We looked for the shear strain between [100] and [001] that brings the mean nearest-neighbour distance of PrFe2Ge2 (I4/mmm) to 2.4738 Å (tolerance 0.0009 Å), calculating with PBEsol in VASP. Only 0, +1.12, +2.25 and +3.38 % can be used as settings for the runs.

A first calculation at +3.38 % yields 2.4610 Å.

Starting from an extreme setting gave a value below the target. That leaves only the settings on one side, and +2.25 % comes next, at 2.4675 Å.

The last two points, joined by a straight line, meet the target at about +1.2 %. We used +1.12 %, the nearest setting, which gives 2.4721 Å.

Right direction, not far enough: the run at 0 % yields 2.4768 Å.

No setting meets the tolerance. The target of 2.4738 Å lies between the results for the neighbouring settings 0 % and +1.12 %, but neither is close enough. The closer is +1.12 %, at 2.4721 Å. A straight line between the two results reaches the target at about +0.7 %.